**A target net spin moment per atom among films with (111) faces that contain platinum**

Sought: a crystal among 8 films with (111) faces that contain platinum with a net spin moment per atom of 1.2 μB, to within 0.1 μB. Calculations use r2SCAN in the unnamed plane-wave code, one candidate after another. The structures used here had earlier been relaxed with PBEsol. The table lists the density of states near the Fermi level for each candidate, taken from earlier calculations.

```
candidate       crystal structure                    film  DOS within 0.2 eV of the Fermi level (states/eV per atom)
Ni6CuPt(111)                    –  8 Å, Pt at the surface                                                      0.948
Fe6PdPt(111)                    –  8 Å, Pd at the surface                                                      1.079
Fe6NiPt(111)                    –  8 Å, Ni at the surface                                                      1.088
Fe2Ni3Pt3(111)                  –  8 Å, Pt at the surface                                                      0.547
Ti2Co3Pt3(111)                  –  8 Å, Pt at the surface                                                      0.682
Fe6AuPt(111)                    –  8 Å, Au at the surface                                                      1.048
MnPt3(111)             Cu3Au type                  20.1 Å                                                      0.709
Fe3Pt(111)             Cu3Au type                  10.6 Å                                                      0.996
```

Earlier results for films with (111) faces that contain platinum link density of states near the Fermi level and net spin moment per atom: where the density of states near the Fermi level is higher, the net spin moment per atom is mostly larger. This rule guides the search.

The first calculation, for Fe6PdPt(111), gives 2.3 μB.

Since the value is too high, MnPt3(111) follows, with its lower density of states near the Fermi level of 0.709 states/eV per atom. The result is 1.2 μB.

Its result matches the target of 1.2 μB within the tolerance, and the search stops after two runs.